Search among crystals that contain selenium for a target minimum direct gap

Which of 12 crystals that contain selenium reaches a minimum direct gap of 2.305 eV? A deviation of up to 0.080 eV is accepted. The candidates are calculated one after the other, using PBEsol in the unnamed plane-wave code.

Earlier calculations give the formation energy for every candidate. The table lists them.

| candidate | structure | formation energy (eV/atom) |
|---|---|---|
| Al2CuPSe2 | I-4m2 | −0.59 |
| MgZn3SeS3 | P3m1 | −0.92 |
| Sr2Au2SeSF2 | P4mm | −1.92 |
| LaLuSe3 | Pnma | −1.92 |
| Zn4Se3S | Cm | −0.70 |
| GaAgSe2 | I-42d | −0.41 |
| Sr5TeSe4 | I4/m | −2.00 |
| Zn2Hg2SeS3 | P3m1 | −0.45 |
| MgHgSe2 | I-42d | −0.70 |
| Mg2TeSe | I-42d | −1.01 |
| Lu2Se3 | Immm | −1.78 |
| MgZnCd2Se4 | Amm2 | −0.74 |

Earlier results cover crystals that contain selenium. Within this group, the minimum direct gap is mostly smaller when the formation energy is higher. This trend guides the next choice.

First, Lu2Se3 is tried. Its minimum direct gap is 1.647 eV.

The last result is too low. A crystal with a lower formation energy is next. This is Sr5TeSe4, with a formation energy of −2.00 eV/atom. It gives 2.258 eV.

The condition is fulfilled by this crystal. No further candidates are examined.